BeSiN2 (Pna2_1): adjusting strain along [010] under uniaxial stress to reach a prescribed maximum zone-centre phonon frequency without LO shift

The aim is to find the strain along [010] under uniaxial stress at which the maximum zone-centre phonon frequency without LO shift of BeSiN2 (Pna2_1) reaches 943.7 cm⁻¹, within 0.7 cm⁻¹. This is determined by a series of PBEsol calculations in VASP 6.6.1. Within this study, a crystal can be evaluated at -2.4, -1.6, -0.8 and 0 % only.

Starting at 0 %, one obtains 929.0 cm⁻¹. The first run used the extreme setting, and the value it gave is too low. Only settings on one side of the range remain, so −1.6 % is tried next. It gives 938.3 cm⁻¹. The last two results, joined by a straight line, point to about −2.53 %. Calculation at the nearest available setting, −2.4 %, returns 943.4 cm⁻¹. This value satisfies the tolerance, and the search therefore ends.